Solving for biaxial strain in the (111) plane: the strain normal to the plane of ZrCu (CsCl type)

We look for the biaxial strain in the (111) plane that brings the strain normal to the plane of ZrCu (CsCl type) to 2.339 % within 0.200 %, using PBEsol in GPAW. Runs are possible at -2, -1, +1 and +2 %, and at no other setting.

We begin with +2 %. The result is −1.836 %. We know that a crystal that is stretched in a plane usually gets thinner across it. With the current value too low, this points to −1 %, which yields 1.042 %.

Through the last two results, a straight line hits the target near −2.4 %. At −2 %, the nearest setting we can use, we get 2.236 %. That is close enough to the target 2.339 %, and the search ends. It takes three runs in total.